### Search over share of Hg replaced by Cd for the volume per atom of RbHg4As3 (P4/mmm)

For RbHg4As3 (P4/mmm), the share of Hg replaced by Cd giving a volume per atom of 27.676 Å³, within 0.050 Å³, was sought. The runs used PBE in SIESTA. Runs were available for 0, 25, 75 and 100 %, and only for these.

The run at 100 % came first and yielded 27.837 Å³. The value from the first run was too high. That run had used an extreme setting, so all remaining settings lay on one side of it, and 25 % came next, giving 26.858 Å³. The target lay between the results at 25 % and 100 %, so 75 %, between them, was run next. It gave 27.705 Å³. The search ended here, since the result was within the tolerance. Interpolation between the runs put exactly 27.676 Å³ at about 73.3 %.

The table below lists each run described above, in chronological order.

| share replaced (%) | volume per atom (Å³) |
|---|---|
| 100 | 27.837 |
| 25 | 26.858 |
| 75 | 27.705 |